Finding the pressure that gives SiGe (C2/c) a chosen mean nearest-neighbour distance

Using Tersoff in LAMMPS, I searched for the pressure at which SiGe (C2/c) has a mean nearest-neighbour distance of 2.370 Å, with a tolerance of 0.001 Å. The calculations were limited to the settings 0, 0.5, 1, 1.5 and 2 GPa. Any answer therefore refers to one of these values rather than to a point in between.

A first run was made at 0 GPa, and the result is 2.379 Å.

It is known that pressure usually brings the atoms closer together. As the result up to this point was too high, this pointed towards 0.5 GPa, which gave 2.375 Å.

A straight line through the last two runs reaches the target at about 1.12 GPa. The nearest available setting is 1 GPa, which gives 2.370 Å.

This lies close enough to the target of 2.370 Å, and the search was therefore stopped after three runs.

The runs are set out below in the order they were done.

```json
[
  {"pressure (GPa)": 0, "mean nearest-neighbour distance (Å)": 2.379},
  {"pressure (GPa)": 0.5, "mean nearest-neighbour distance (Å)": 2.375},
  {"pressure (GPa)": 1, "mean nearest-neighbour distance (Å)": 2.370}
]
```